The task is to find, among 12 point defects in crystals that contain aluminium, a crystal whose substitution energy is 5.489 eV within 0.300 eV. Each candidate is calculated in turn with SevenNet-0, using SevenNet 0.13.0. From earlier calculations, the change in volume per atom of each candidate is already known, as listed below.

```json
[
  {"candidate": "Al3Pt2", "crystal structure": "P-3m1", "defect": "Cd-doped, −0.8% biaxial strain in the (0001) plane, cell of 45 atoms", "change in volume (%)": 1.018},
  {"candidate": "Al2Ga3N5", "crystal structure": "I-4m2", "defect": "Si-doped, cell of 50 atoms", "change in volume (%)": -0.485},
  {"candidate": "AlInAsP", "crystal structure": "P3m1", "defect": "Ge-doped, cell of 36 atoms", "change in volume (%)": 0.719},
  {"candidate": "ZnAl2O4", "crystal structure": "spinel", "defect": "Mg-doped, cell of 28 atoms", "change in volume (%)": -0.123},
  {"candidate": "AlGa3O6", "crystal structure": "R3", "defect": "Sn-doped, cell of 40 atoms", "change in volume (%)": 1.942},
  {"candidate": "Zr2AlN", "crystal structure": "P6_3/mmc", "defect": "Ga-doped, cell of 32 atoms", "change in volume (%)": -0.112},
  {"candidate": "Cr2AlC", "crystal structure": "P6_3/mmc", "defect": "Cd-doped, cell of 32 atoms", "change in volume (%)": 1.704},
  {"candidate": "Al2SiO5", "crystal structure": "Pnnm", "defect": "Ge-doped, cell of 32 atoms", "change in volume (%)": 2.007},
  {"candidate": "MgAl2O4", "crystal structure": "Cmcm", "defect": "As-doped, cell of 70 atoms", "change in volume (%)": 5.518},
  {"candidate": "Li3Al2Pd3", "crystal structure": "Pmm2", "defect": "Co-doped, cell of 32 atoms", "change in volume (%)": -1.035},
  {"candidate": "Al3Ga4As5P2", "crystal structure": "R3m", "defect": "In-doped, cell of 42 atoms", "change in volume (%)": 1.048},
  {"candidate": "AlInSbP", "crystal structure": "P-4m2", "defect": "Si-doped, cell of 32 atoms", "change in volume (%)": 0.932}
]
```

For point defects in crystals that contain aluminium, earlier results indicate that the substitution energy is mostly higher where the change in volume per atom is larger. We let this steer the search.

Starting with Cd-doped Cr2AlC, the calculation gives 1.335 eV.

The target has not been reached, and so the next choice is As-doped MgAl2O4, with a larger change in volume per atom (5.518 %). This gives 10.418 eV.

The result is above the target. The next candidate should have a smaller change in volume per atom, and Ge-doped Al2SiO5, at 2.007 %, gives 5.444 eV.

So this is the crystal we were seeking, and no further candidates need be examined.